**Locating, among crystals of three elements, a crystal of given maximum zone-centre phonon frequency without LO shift**

Among 9 crystals of three elements, I looked for one with a maximum zone-centre phonon frequency without LO shift of 628.4 cm⁻¹ within 10.0 cm⁻¹, calculating the maximum zone-centre phonon frequency without LO shift with LDA in CP2K for one candidate at a time. The mean nearest-neighbour distance of every candidate is known from earlier calculations and is given in the following table.

| candidate | mean nearest-neighbour distance (Å) |
|---|---|
| CdPbSe2 (R-3m) | 2.861 |
| Sc2Te2Se (R-3m) | 2.783 |
| FeNiSb (half-Heusler) | 2.478 |
| Cd2TeS (R3m) | 2.584 |
| TlAgSe2 (I-42d) | 2.597 |
| Ge2TeSe (P4/mmm) | 2.856 |
| Al2AsP (P-4m2) | 2.381 |
| ScBSb2 (Pmma) | 2.374 |
| GePbAs2 (R3m) | 2.485 |

For crystals of three elements, previous results indicate that the maximum zone-centre phonon frequency without LO shift is mostly lower when the mean nearest-neighbour distance is larger. This guided my selection.

1. The first candidate was GePbAs2, for which I obtained a maximum zone-centre phonon frequency without LO shift of 298.6 cm⁻¹.
2. With the result too low, I selected Al2AsP, which has a smaller mean nearest-neighbour distance of 2.381 Å. It yielded 421.3 cm⁻¹.
3. That is too low. Moving to a smaller mean nearest-neighbour distance, I calculated ScBSb2, whose mean nearest-neighbour distance is 2.374 Å, and found 635.3 cm⁻¹.

This matches the target of 628.4 cm⁻¹ within the tolerance, so the search ended here after three runs.